## Finding the biaxial strain in the (001) plane at which Si2N2O (Cmc2_1) has a desired density

Calculations with PBEsol+D3(BJ) in the unnamed plane-wave code were used to locate the biaxial strain in the (001) plane at which the density of Si2N2O (Cmc2_1) came to 2.88 g/cm³, within 0.01 g/cm³. Only the settings -2.4, -1.6, -0.8 and 0 % were available for the calculations.

The first run, at -1.6 %, gave 2.92 g/cm³.

The result was too high, so the next setting was taken on the side indicated by the relation that stretching a crystal usually lowers its density. -0.8 % was then calculated, giving 2.88 g/cm³.

This met the target of 2.88 g/cm³ within the tolerance, completing the search after two runs.